The question is at which biaxial strain in the (001) plane the minimum direct gap of ZnF2 (rutile) reaches 6.68 eV, within 0.01 eV. Calculations with mBJ in VASP 6.6.1 answer it. Before these calculations, the structures were relaxed with PBEsol. The calculations cover only the settings 0, +1, +2 and +3 %.

Starting at 0 %, the value is 6.57 eV. The opening run used the extreme setting at one end. Its result was too low. So the search moves inward to +2 %. This gives 6.67 eV. With this, the target is reached. Two runs were needed in total.